The question is which of 12 crystals of space group R-3 that contain oxygen has a band gap of 2.9 eV, within 0.1 eV. The band gap was calculated for one candidate at a time, with PW91 in SIESTA. Before these calculations, the structures were relaxed with a different method, PBEsol. Below, the candidates are listed with their mean atomic mass, known in advance.

```
candidate   mean atomic mass (u)
TlAgGe2O6                     55
BaNi2P2O8                     34
Zr3SnO8                       43
Ti3SnO8                       33
AlAgGe2O6                     38
BaNi2Sb2O8                    48
CaTi4P6O24                    23
W3SnO8                        67
ScAgGe2O6                     39
BaNi2N2O8                     32
TaNbCu2O6                     50
Li2NbSbO6                     32
```

Earlier results for crystals of space group R-3 that contain oxygen show that those with a higher mean atomic mass mostly have a smaller band gap, and this is used to guide the choice of candidates.

For the first candidate, Ti3SnO8, the band gap comes out as 1.7 eV. Too low, so BaNi2N2O8 was next, as its mean atomic mass of 32 u is lower. The result was 1.3 eV. The result for BaNi2N2O8 moved away from the target, against the rule of thumb, so the mean atomic mass is evidently not all that counts. Since the result is below the target, I chose a crystal with a lower mean atomic mass, namely CaTi4P6O24 (23 u), which gave 2.9 eV. This crystal is accordingly the one that was being looked for, and no further candidates need to be examined.